Calculations with rev-vdW-DF2 in VASP are used to identify which of 9 crystals that contain silver has a Fermi velocity of 3.428 ×10⁵ m/s, within 0.400 ×10⁵ m/s. The candidates are treated one at a time. Prior to these calculations, all structures were relaxed with r2SCAN.

For all candidates, the mean atomic mass is available beforehand. The values are as follows.

| candidate | structure | mean atomic mass (u) |
|---|---|---|
| InAg3 | P-3m1 | 110 |
| Cu2AgSn | P-6m2 | 88 |
| Ag3W | Cu3Au type | 127 |
| VAg3 | Cu3Au type | 94 |
| ZrAg | P4/nmm | 100 |
| NbAg3 | Cu3Au type | 104 |
| CuAg | P4/nmm | 86 |
| HfAg3 | Cu3Au type | 126 |
| TaAg3 | Cu3Au type | 126 |

For crystals that contain silver, earlier results indicate that the Fermi velocity is mostly lower where the mean atomic mass is higher. The choice of the next candidate follows this. The search begins with InAg3, which gives 11.034 ×10⁵ m/s. Since the value is too high, a candidate with a higher mean atomic mass follows, namely Ag3W with 127 u. The calculation gives 1.811 ×10⁵ m/s. Since the value is too low, a candidate with a lower mean atomic mass follows, namely HfAg3 with 126 u. The calculation gives 3.264 ×10⁵ m/s. This identifies the crystal sought, after three runs.